For Ta3N5 (Cmcm), the biaxial strain in the (001) plane is to be found at which the mean nearest-neighbour distance equals 1.971 Å within 0.002 Å. Runs are made with PBEsol in VASP 6.6.1. Runs are limited to the following settings: -3, -2, -1 and 0 %.

The initial run is carried out at 0 % and gives 1.996 Å.

So far the value is too high. It is known that stretching a crystal usually moves its atoms apart, and the search is therefore moved to -2 %, where 1.972 Å results.

The target of 1.971 Å is thus reached within the tolerance, and the search ends here.